Screening of crystals that contain tellurium for a set maximum zone-centre phonon frequency without LO shift

This search looks among 11 crystals that contain tellurium for a maximum zone-centre phonon frequency without LO shift of 314.2 cm⁻¹, within 10.0 cm⁻¹, calculating one candidate at a time with PET-OMAD-S in UPET.

Earlier calculations give the mean nearest-neighbour distance for each candidate, as listed below.

```
candidate,mean nearest-neighbour distance (Å)
Bi4Te3 (R-3m),3.0954
Bi3SbTe5Se (Cm),3.0075
SnPb3Te2Se2 (C2/m),3.0649
Y3CuTeSeS3 (P-6),2.4531
ZnTe (rock salt),2.8302
LiTa2AgTe6 (C2/m),2.7813
MgPb2TeO6 (Fm-3m),2.1530
Lu3ZrTe4 (Pm-3m),2.9759
In3CuSb2Te2 (P-4m2),2.7196
Ba2Ag2TeC (P-6m2),2.8005
In2TeS (R-3m),2.8919
```

For crystals that contain tellurium, earlier results indicate that the maximum zone-centre phonon frequency without LO shift is mostly lower where the mean nearest-neighbour distance is larger, which informs the choice of candidate. The search begins with ZnTe, which gives 85.0 cm⁻¹. Y3CuTeSeS3 follows, as its mean nearest-neighbour distance of 2.4531 Å is smaller and the last result was too low. The result is 359.3 cm⁻¹. Too high. Next comes In3CuSb2Te2, whose mean nearest-neighbour distance is larger at 2.7196 Å, and it gives 181.6 cm⁻¹. After three runs, no crystal matching the target of 314.2 cm⁻¹ was found. The results and the search rule place the required mean nearest-neighbour distance between 2.4531 Å and 2.7196 Å. No remaining candidate lies in this interval. Closest so far: Y3CuTeSeS3, with 359.3 cm⁻¹.